**InCdCuO3 (P3m1): the pressure for a given lattice parameter a**

The task is to find the pressure at which InCdCuO3 (P3m1) has a lattice parameter a of 3.2568 Å, within 0.0030 Å. The calculations use PET-MAD-S 1.6 in UPET. Results can be obtained at 0, 5, 10, 15 and 20 GPa only.

At 0 GPa, the first calculation gives 3.2789 Å. So far the value is too high. It is known that pressure usually shortens the lattice parameters. This points to 10 GPa as the next setting. The result is 3.2424 Å. Joined by a straight line, the last two runs reach the target at about 6.1 GPa. So the next run is at 5 GPa, the nearest setting available. It gives 3.2583 Å. The result is close enough to the target. No further runs are needed.

Below is every run from this search, earliest first.

| pressure (GPa) | a (Å) |
|---|---|
| 0 | 3.2789 |
| 10 | 3.2424 |
| 5 | 3.2583 |